Here the strain along [001] under uniaxial stress is varied until the volume per atom of Ta2NbVO10 (Pm) comes to 13.79 Å³, allowing 0.01 Å³ either way. Each run is a PBE calculation in VASP. Of all the settings one might want, only -1.5, -0.75, 0, +0.75 and +1.5 % can actually be computed.

I started at 0 %, which gives 13.75 Å³.

So far the result is too low, and because stretching a crystal usually gives it more volume, the search moves to +1.5 %. That run gives 13.81 Å³.

A straight line through the last two runs reaches the target at about +1.00 %. The nearest available setting is +0.75 %, which gives 13.78 Å³.

That counts as a match for the target, and the search is finished after three runs.